### Screening films that contain sulfur for a wanted electron affinity

The question is which of 10 films that contain sulfur reaches an electron affinity of 3.83 eV, to within 0.07 eV. Each candidate is calculated in turn using PBE in VASP 6.6.1. Values of band gap from earlier calculations are collected for all candidates in the following table.

```
candidate         crystal structure    film  band gap (eV)
Pb3Se2S(11-20)                P-3m1   8.7 Å            1.3
CdS(10-10)                 wurtzite   3.6 Å            2.0
SnSeS(110)                     Imma  10.8 Å            0.6
HfSnS4(110)                  I4_1/a   8.8 Å            1.0
GeSnTeS(010)                     Cm   6.3 Å            0.5
CsLuS2(11-20)                  R-3m   4.0 Å            2.9
KLi2PS4(100)                  I-42m   9.8 Å            2.6
Cd4SeS3(11-20)                 P3m1   4.2 Å            2.3
Cd2HgSeS2(11-20)               P3m1   8.5 Å            1.2
Sb2Te2S(010)                   C2/m   4.1 Å            1.5
```

Earlier results for films that contain sulfur show that those with a larger band gap mostly have a smaller electron affinity. This was used to guide the choice of the next candidate.

We start with KLi2PS4(100), which gives an electron affinity of 3.21 eV.

The result is below the target, so we choose a crystal with a smaller band gap, namely CdS(10-10) (2.0 eV). It gives 3.83 eV.

This is within the tolerance, and the search ended after two runs with this crystal.